Target: a defect formation energy of 3.493 eV, within 0.200 eV. Candidates: 10 point defects in crystals that contain tin. Method: r2SCAN in GPAW, one crystal per run.

The maximum shifts of a host atom of the candidates, known from earlier calculations, are as follows:

```
candidate   crystal structure                                               defect  max. shift of a host atom (Å)
SiGeSn2O8                Immm                  Ge-on-Sn antisite, cell of 24 atoms                          0.112
GeSnSeS                   R3m                         Ge vacancy, cell of 27 atoms                          0.149
CdCu2SnTe4              I-42m                         Cu vacancy, cell of 31 atoms                          0.106
ZrSnS4                   Imma  S vacancy (next to 1 Sn and 2 Zr), cell of 23 atoms                          0.493
Si5SnC6                  P31m     C-on-Si antisite (site 2 of 2), cell of 36 atoms                          0.213
Si2GeSnO8                Immm           O vacancy (next to 2 Si), cell of 35 atoms                          0.807
Si4SnC5                   I-4    Sn-on-C antisite (next to 4 Si), cell of 40 atoms                          0.386
Si2GeSn                  P3m1                  Si-on-Sn antisite, cell of 36 atoms                          0.173
YAuSn            half-Heusler                  Sn-on-Au antisite, cell of 24 atoms                          0.131
Si3Ge5Sn2                Imm2    Ge-on-Si antisite (site 1 of 2), cell of 30 atoms                          0.040
```

For point defects in crystals that contain tin, previous results indicate that the defect formation energy mostly rises with the maximum shift of a host atom: a larger maximum shift of a host atom tends to mean a higher defect formation energy. The choice of candidate follows this trend.

The calculation for the Sn-on-C antisite in Si4SnC5, our first candidate, returns 6.871 eV.

That is above the target, so the next candidate should have a smaller maximum shift of a host atom: the Ge-on-Si antisite in Si3Ge5Sn2, whose maximum shift of a host atom is 0.040 Å. It gives -0.081 eV.

A straight line through the last two results suggests a maximum shift of a host atom near 0.218 Å. The C-on-Si antisite in Si5SnC6, at 0.213 Å, is the nearest remaining candidate and yields 3.556 eV.

Done after three runs: the C-on-Si antisite in Si5SnC6 comes out at 3.556 eV, within tolerance.